Wanted is the biaxial strain in its plane at which the ionisation energy of SnPbO2 (single layer) comes to 4.568 eV, give or take 0.006 eV. The answer comes from calculations with PBE in GPAW 26.7.0. The available settings are limited to 0, +0.8, +1.6 and +3.2 %.

The first run, at 0 %, gives 4.627 eV.

The first run used a setting at one end of the range. Its value was too high. Only settings on one side remain. The next run uses +1.6 %. It gives 4.566 eV.

This lies within the tolerance. The search ends after two runs.